The target is a volume per atom of 22.767 Å³ for GaIn4As4P (I4mm), with a tolerance of 0.006 Å³, and the setting to be varied is the strain along [100] under uniaxial stress. The calculations are done with PET-OMat-S in UPET. It should be kept in mind that the runs are restricted to the settings -4.5, -3, -1.5 and 0 %.

The first calculation, at 0 %, gives 22.784 Å³.

Stretching a crystal usually gives it more volume, as is known from physics. With the current value too high, this fixes the side on which the next setting lies, and −1.5 % was therefore run. Its result was 22.754 Å³.

The search ends without a setting that meets the target of 22.767 Å³. It lies between the results of −1.5 % and 0 %, two neighbouring settings, and neither is close enough. The nearer one is −1.5 %, which gives 22.754 Å³. Joining the two results by a straight line, one would expect to reach the target at about −0.9 %.